### Which biaxial strain in the (100) plane gives Ba2TaBiO6 (Pmm2) the volume per atom I wanted

To find the biaxial strain in the (100) plane that brings the volume per atom of Ba2TaBiO6 (Pmm2) to 20.407 Å³ (within 0.070 Å³), I ran a series of vdW-DF2 calculations in SIESTA. Runs are only possible at 0, +1.5, +3 and +4.5 %, so I'll stick to those.

My first run was at 0 %, which gives 19.042 Å³. The current value is too low. I went to +3 % because stretching a crystal usually gives it more volume, and that run returned 19.913 Å³. A straight line through the last two runs reaches the target at about +4.7 %. The nearest setting I can use is +4.5 %, which gives 20.375 Å³. That is within the tolerance, so I stopped there.